For CrAgSe2 (R3m), the question is which biaxial strain in the (0001) plane gives a mean nearest-neighbour distance of 2.552 Å, with a tolerance of 0.001 Å. The runs use PBE in the unnamed code. Calculations are available only at -0.5, 0, +0.5 and +1 %.

The search begins at -0.5 %, which gives 2.544 Å. So far the value is too low. It is known that stretching a crystal usually moves its atoms apart, and this points to 0 % as the next setting. The calculation there gives 2.548 Å. By a linear estimate from the last two runs, the target lies at about +0.50 %. The closest setting that can be used is +0.5 %, and it gives 2.552 Å. Since the value is now within the tolerance, no further runs are needed. The search took three runs in all.

All the runs described above are collected in the following table, in the order they were carried out.

\begin{tabular}{lr}
\hline
strain (\%) & mean nearest-neighbour distance (Å) \\
\hline
-0.5 & 2.544 \\
0 & 2.548 \\
0.5 & 2.552 \\
\hline
\end{tabular}